Here is our question. At which biaxial strain in the (001) plane does the in-plane stress of HfTiPb2O6 (P4mm) reach 5.159 GPa, within 0.500 GPa? We answer it with PBEsol calculations in Quantum ESPRESSO 7.5. Only the following settings can be chosen for a run: -2, -1, +1 and +2 %.

Let us start with −2 %. The result is −4.123 GPa. The current value is too low. Here the physics helps, since more stretching needs more tensile stress. The next setting is therefore +1 %. It gives 2.512 GPa.

Draw a straight line through the last two runs. It reaches the target at about +2.2 %. The nearest available setting is +2 %, which gives 5.042 GPa. We have hit the target within the tolerance. The search is over.